The question here is at which biaxial strain in the (10-10) plane the density of Mg3ZnO4 (R-3m) reaches 4.519 g/cm³, within 0.007 g/cm³. We answer it with PET-OMat-S+D3(BJ) calculations in UPET 0.3.1. The calculations are restricted to the following settings: -2.25, -1.5, -0.75 and 0 %.

The first run, at 0 %, gives 4.422 g/cm³. With the value too low, the choice of the next setting follows from the fact that stretching a crystal usually lowers its density. Accordingly, -0.75 % is tried next, and it yields 4.469 g/cm³. Based on a linear estimate through the last two runs, the target should lie at about -1.55 %. At -1.5 %, the nearest available setting, the result is 4.517 g/cm³. This is within the tolerance, and the search ends with three runs in total.